**Finding the pressure at which AlN (wurtzite) reaches a chosen lattice parameter c**

The question here is at which pressure the lattice parameter c of AlN (wurtzite) reaches 4.91 Å, within 0.01 Å. Calculations with PET-OMAD-S+D3(BJ) in UPET answer it. Keep in mind that we can only run the calculations at 0, 5, 10 and 20 GPa, so the answer has to be one of those settings.

I started at 20 GPa, which gives 4.79 Å. The current result is too low, and pressure usually shortens the lattice parameters. Putting those two together, the next setting to try was 5 GPa. It gave 4.91 Å. Since this is within the tolerance, the search is finished, with two runs in total.